Using the unnamed code with r2SCAN+D3(BJ)-ATM, we calculate the band gap of 11 crystals that contain antimony one at a time, until one reaches 1.05 eV within 0.04 eV.

Earlier calculations give the formation energy of each candidate, listed below.

```json
[
  {"candidate": "B3Sb2As (P3m1)", "formation energy (eV/atom)": 0.2324},
  {"candidate": "Al2GaIn2Sb5 (R3m)", "formation energy (eV/atom)": -0.2008},
  {"candidate": "Al2InSbP2 (P3m1)", "formation energy (eV/atom)": -0.4138},
  {"candidate": "In4Bi3Sb (P-43m)", "formation energy (eV/atom)": -0.0896},
  {"candidate": "Zn3Al3Sb2AsSe3 (Cm)", "formation energy (eV/atom)": -0.5752},
  {"candidate": "Al5SbAs4 (Imm2)", "formation energy (eV/atom)": -0.5168},
  {"candidate": "GaIn3Sb2AsP (Pm)", "formation energy (eV/atom)": -0.2656},
  {"candidate": "In3Sb2As (P3m1)", "formation energy (eV/atom)": -0.2315},
  {"candidate": "In4SbN3 (P-43m)", "formation energy (eV/atom)": 0.2008},
  {"candidate": "Al3Sb2As (P3m1)", "formation energy (eV/atom)": -0.3142},
  {"candidate": "Ga3Sb2As (P3m1)", "formation energy (eV/atom)": -0.2439}
]
```

The choice is guided by earlier results for crystals that contain antimony: where the formation energy is higher, the band gap is mostly smaller. For Al5SbAs4, the first candidate, the result is 1.21 eV. With the result too high, we turn to Al3Sb2As, which has a higher formation energy (-0.3142 eV/atom). Result: 0.72 eV. A straight line through the last two results puts the target at a formation energy of about -0.4506 eV/atom. Of the candidates left, Al2InSbP2 comes nearest with -0.4138 eV/atom, and it gives 1.03 eV. The search is therefore over: this crystal meets 1.05 eV.